### Search for the strain along [001] under uniaxial stress that gives NaHO (P2_1/m) a target minimum direct gap

For NaHO (P2_1/m), the strain along [001] under uniaxial stress is varied until the minimum direct gap equals 3.649 eV within 0.004 eV. All runs use r2SCAN in VASP 6.6.1. Relaxation of the structures was done earlier, with PBEsol, a different method. Runs are restricted to the settings -1, 0, +1 and +2 %.

The search begins at 0 %, which gives 3.675 eV. Too high. Since one run does not show which way to go, +2 % is tried next and gives 3.628 eV. A linear estimate from the last two runs puts the target near +1.1 %. The closest setting available is +1 %, which gives 3.648 eV. This is within the tolerance of the target, and the search ends.